### Selection of a crystal with a required band gap from crystals that contain zinc

The aim is to identify, among 14 crystals that contain zinc, one whose band gap equals 2.97 eV within 0.10 eV. Each candidate is calculated separately in GPAW 26.7.0 using PBE0@PBE. The structural parameters on which these values rest were obtained in an earlier relaxation with PBE. The following table lists the candidates together with their mean atomic mass, which is already known.

| candidate | structure | mean atomic mass (u) |
|---|---|---|
| CdZnS2 | P3m1 | 60.5 |
| Mg3ZnO4 | Pm-3m | 25.3 |
| HfZnO3 | R3c | 58.4 |
| MgZn3Cd3O7 | Cm | 47.8 |
| MgZn2CdO4 | Amm2 | 41.4 |
| InGaZnO4 | R3m | 44.8 |
| Mg3ZnTeS3 | Amm2 | 45.3 |
| MgZnPbS3 | Imm2 | 65.5 |
| ZnSe | zinc blende | 72.2 |
| ZnCdSn2O6 | R3 | 51.1 |
| ZnCd2Te2S | Cm | 96.2 |
| Na2ZnGeO4 | C2/m | 31.0 |
| ZnAg2SiSe4 | I-4 | 78.1 |
| Mg2ZnCdO4 | P4mm | 36.3 |

Previous results for crystals that contain zinc suggest that the band gap is mostly smaller when the mean atomic mass is higher, and the candidates are chosen accordingly.

The first candidate is Na2ZnGeO4, whose band gap comes out as 4.23 eV. Too high, so HfZnO3 is tried next, with a higher mean atomic mass of 58.4 u. Its result is 5.90 eV. The calculation for HfZnO3 does not follow the rule of thumb, as the result moves away from the target. Other factors besides the mean atomic mass therefore play a part, and further candidates are examined. With the value too high, ZnCd2Te2S is chosen next for its higher mean atomic mass of 96.2 u. The calculation returns 2.08 eV. This lies below the target. With its lower mean atomic mass of 78.1 u, ZnAg2SiSe4 is calculated next and gives 2.43 eV. Too low. The search turns to MgZnPbS3, whose mean atomic mass of 65.5 u is lower, and finds 1.96 eV. Contrary to expectation, MgZnPbS3 gives a value further from the target. The mean atomic mass is evidently not the only factor, and the search proceeds. With the value too low, CdZnS2 is chosen next for its lower mean atomic mass of 60.5 u. The calculation returns 3.01 eV. This is close enough to the target of 2.97 eV, and the search concludes with this crystal after six runs.